## Finding a crystal with a wanted density among crystals of space group Pm-3m

Which of these 11 crystals of space group Pm-3m reaches a density of 4.39 g/cm³, to within 0.20 g/cm³? To find out, we run r2SCAN calculations in the unnamed code, one crystal after another.

To guide the choice, here is the known mean atomic mass of each candidate.

\begin{tabular}{lr}
\hline
candidate & mean atomic mass (u) \\
\hline
HfTi3CN3 & 47.0 \\
Pb4Te3Se & 161.3 \\
La3ScN & 95.1 \\
Zr3HfC4 & 62.5 \\
Ca3MgO & 32.1 \\
Ca3ZnO & 40.3 \\
Ca3SnO & 51.0 \\
Ca3SnN & 50.6 \\
La3AlN & 91.5 \\
Cs3RbF4 & 70.0 \\
La4Se3S & 103.1 \\
\hline
\end{tabular}

In earlier results for crystals of space group Pm-3m, the density was mostly higher where the mean atomic mass was higher. We use that to pick the next candidate.

1. To begin, we calculate La3AlN and obtain 5.73 g/cm³.
2. Too high, so we pick a candidate with a lower mean atomic mass. Cs3RbF4 has 70.0 u and gives 4.45 g/cm³.

The result lies within the tolerance, which makes this crystal the answer.